This search looked for a crystal among 10 crystals that contain phosphorus whose formation energy was −1.200 eV/atom to within 0.050 eV/atom. Each candidate was calculated separately with LDA in SIESTA 5.4.2. The following values of volume per atom, one per candidate, came from earlier calculations.

| candidate | structure | volume per atom (Å³) |
|---|---|---|
| B2PN | P-4m2 | 8.49 |
| NbSbP2I2 | P-6m2 | 23.34 |
| Al2Ga2Sb3P | Pm | 26.15 |
| Ta3Nb3PN5 | C2 | 11.33 |
| AlIn6As3P4 | R3m | 25.52 |
| VPO4 | Cmmm | 8.43 |
| ZrRuP | P-62m | 14.77 |
| Al5AsP4 | R3m | 20.63 |
| Na3P | P6_3/mmc | 21.96 |
| CsBaInP2 | P-4m2 | 38.85 |

Candidates were picked using a trend seen in earlier results for crystals that contain phosphorus, where those with a larger volume per atom mostly showed a higher formation energy.

The first candidate was Na3P, with a formation energy of −0.403 eV/atom.

Since the last result exceeded the target, Ta3Nb3PN5 was tried next, as its volume per atom of 11.33 Å³ was smaller. It gave −1.474 eV/atom.

A straight line through the last two results gave about 14.05 Å³ for the volume per atom at the target. The candidate left closest to this was ZrRuP, at 14.77 Å³, and it gave −1.228 eV/atom.

This crystal was accepted as the one sought, which ended the search.